Goal for Ti3PtSi4 (Pm): find the biaxial strain in the (001) plane at which its in-plane stress reaches 2.826 GPa, within 0.300 GPa. We calculate this with PBEsol in GPAW 26.7.0. The available settings are limited to -1.6, -0.8, +0.8 and +1.6 %, and the answer must be sought among these.

At -0.8 % the first run comes out at -1.560 GPa. The value so far is too low. Since more stretching needs more tensile stress, the next run uses +1.6 %, which gives 2.850 GPa. Close enough to 2.826 GPa, so we're done.